At which share of Na replaced by K does the shear modulus of NaH (rock salt) come to 12.5 GPa, within 0.4 GPa? This is answered with calculations using PBEsol in GPAW. The choice is limited to 0, 25, 50, 75 and 100 %, because runs were possible only at these settings.

At 0 %, the first calculation gives 20.7 GPa. With the first run at the limit of the range and its value too high, only the settings on the far side were left to try. 50 % came next and gave 14.2 GPa. This moved toward the target without reaching it, so we go further to 75 %, which gives 12.6 GPa. The result lies close enough to 12.5 GPa to count as a match, and the search stopped here.